The biaxial strain in its plane giving a maximum atomic spin moment of 0.294 μB ± 0.010 μB for VWTe2S2 (single layer) is sought. Runs are made with PBE in PySCF 2.15.1. Calculations can be carried out at -1.5, 0, +1.5 and +3 % and at no other settings.

A first run at 0 % gives 0.062 μB. The value is below the target. A second run at +3 % is made to find the direction and gives 0.001 μB. Moving the other way, to -1.5 %, a value of 0.287 μB is obtained. At -1.5 %, 0.287 μB lies within the tolerance. The search ends after three runs.

The table below lists each run described above, in the sequence in which it was made.

| strain (%) | max. spin moment of an atom (μB) |
|---|---|
| 0 | 0.062 |
| 3 | 0.001 |
| -1.5 | 0.287 |